### MgO (rock salt): density against biaxial strain in the (001) plane

Which biaxial strain in the (001) plane brings the density of MgO (rock salt) to 3.51 g/cm³, within 0.01 g/cm³? Rigid-ion Morse calculations in LAMMPS give the answer. Runs are possible only at 0, +0.8, +1.6 and +2.4 %.

The search starts at +0.8 %, which gives 3.48 g/cm³.

Stretching a crystal usually lowers its density. With the current value too low, the next setting is 0 %, which yields 3.51 g/cm³. With this result inside the tolerance, the search is complete.